### Determination of the thickness of a film with (10-10) faces at which InN (wurtzite) attains a specified mean nearest-neighbour distance

This entry determines, by calculations with PBEsol in the unnamed plane-wave code, the thickness of a film with (10-10) faces that brings the mean nearest-neighbour distance of InN (wurtzite) to 2.09 Å within 0.01 Å. The settings open to calculation are restricted to 6.1, 9.2, 12.3 and 15.3 Å.

The search begins at 6.1 Å, which gives 2.07 Å. The search began at the end of the range. That first value was too low. So the remaining settings all lie on one side. Next comes 9.2 Å, which gives 2.09 Å. That result lies within the tolerance, and the search is complete.